Using PBE in VASP, I look for the share of Co replaced by Ni at which Nb3Co8 (C2/m) reaches a density of states near the Fermi level of 0.605 states/eV per atom, within 0.030 states/eV per atom. I can run calculations only at the following settings: 0, 37.5, 62.5, 87.5 and 100 %.

At 62.5 %, the result is 0.962 states/eV per atom. This is too high. A single run does not tell me the direction, so I add a run at 37.5 % and get 1.163 states/eV per atom. Since the last step went the wrong way, the next run is at 87.5 %. The result is 0.679 states/eV per atom. The linear estimate from the last two runs is about 95 %. I run the closest setting, 100 %, and get 0.603 states/eV per atom. The value is close enough to 0.605 states/eV per atom, so I end the search after four runs.